**Screening crystals of space group R3m for a given density**

Among 10 crystals of space group R3m, one is sought whose density equals 2.725 g/cm³ within 0.200 g/cm³. Each candidate is calculated in turn with PBE in VASP.

Each candidate's mean atomic mass is known beforehand and appears in the following table.

```
candidate  mean atomic mass (u)
Al3Si2N3                     22
CeO2                         57
Si4N                         25
RbTlS                       107
AgSn2SeI3                   115
Mg3Cd2Te5                    94
TiMoSi6                      39
GaBAs2                       58
TlSe2                       121
GaO2                         34
```

Earlier results for crystals of space group R3m show that those with a higher mean atomic mass mostly have a higher density. This guides the choice of candidates.

The calculation for TiMoSi6, the first candidate, gives 4.348 g/cm³. Because the last result is too high, the search moves to a crystal with a lower mean atomic mass, namely Si4N (25 u). The result is 3.032 g/cm³. Drawing a straight line through the two most recent results points to a mean atomic mass near 22 u. Among the crystals left, Al3Si2N3, at 22 u, is nearest, and its result is 2.856 g/cm³. Since this result is within the tolerance of the target value, the search among the candidates is complete.